**Which pressure gives the wanted lattice parameter a for TaCrS4 (P-6m2)**

Target: a lattice parameter a of 3.186 Å for TaCrS4 (P-6m2), within 0.001 Å. The setting to vary is the pressure. All runs use rev-vdW-DF2 in VASP. The search is limited to 0, 0.5, 1 and 2 GPa. Runs cannot be made at any other setting.

The opening run uses 0 GPa. It yields 3.192 Å. The value so far is too high. It is known that pressure usually shortens the lattice parameters. The next setting is therefore 0.5 GPa. It gives 3.187 Å. This lies within the tolerance. The search took two runs.